# The biaxial strain in the (0001) plane at which GaInSbP (P3m1) reaches a target in-plane stress

The aim of this experiment is to find the biaxial strain in the (0001) plane at which GaInSbP (P3m1) has an in-plane stress of 1.363 GPa, with a tolerance of 0.300 GPa. The runs use PBE in VASP. We can perform runs at -2.4, -1.2, +1.2 and +2.4 %, but at no other settings.

Starting at -1.2 %, the result is -1.507 GPa. Because more stretching needs more tensile stress, a result that is too low tells us which side to search next. The protocol takes +2.4 % and obtains 2.591 GPa.

A straight line through the last two runs reaches the target at about +1.3 %. The nearest available setting is +1.2 %, which gives 1.365 GPa. With this the target of 1.363 GPa is met within the tolerance, and the search is complete.